A crystal with a set substitution energy, chosen from germanium-doped crystals

One candidate at a time, r2SCAN calculations in VASP 6.6.1 give the substitution energy of 10 germanium-doped crystals, with the aim of reaching 1.76 eV within 0.08 eV.

The following table lists the distance to the site's neighbours of each candidate, taken from earlier calculations.

| candidate | crystal structure | defect | mean distance to neighbours (Å) |
|---|---|---|---|
| CaCuP | P6_3/mmc | Ge-doped, cell of 24 atoms | 2.37 |
| ThAl2 | cubic Laves | Ge-doped, cell of 24 atoms | 2.89 |
| Cu2AgSn | P-6m2 | Ge-doped, cell of 32 atoms | 2.50 |
| Hf2GaSb3 | P-4m2 | Ge-doped, cell of 24 atoms | 2.87 |
| TiAl6Mo | P4/mmm | Ge-doped, cell of 32 atoms | 2.78 |
| CoSi | P2_13 | Ge-doped, cell of 32 atoms | 2.55 |
| Ti3Al | P6_3/mmc | Ge-doped, cell of 24 atoms | 2.84 |
| BeSnAs2 | I-42d | Ge-doped, cell of 32 atoms | 2.48 |
| HfPN3 | Amm2 | Ge-doped, cell of 30 atoms | 1.87 |
| ZrTiCN | R3m | Ge-doped, cell of 32 atoms | 2.44 |

Since earlier results for germanium-doped crystals show that those with a larger distance to the site's neighbours mostly have a lower substitution energy, the distance to the site's neighbours of each candidate offered a guide to where its substitution energy would lie.

The first candidate is Ge-doped Cu2AgSn, and its substitution energy comes out as 0.26 eV.

The result is too low. Turning to a smaller distance to the site's neighbours, the next candidate is Ge-doped CaCuP (2.37 Å), which gives 1.47 eV.

With the value too low, a candidate with a smaller distance to the site's neighbours follows. Ge-doped HfPN3, whose distance to the site's neighbours is 1.87 Å, gives 2.13 eV.

The search stops without a match. Based on the values obtained so far, a suitable crystal would need a distance to the site's neighbours from 1.87 Å to 2.37 Å, and no remaining candidate has one in that range. Of the crystals computed, Ge-doped CaCuP came nearest, with 1.47 eV.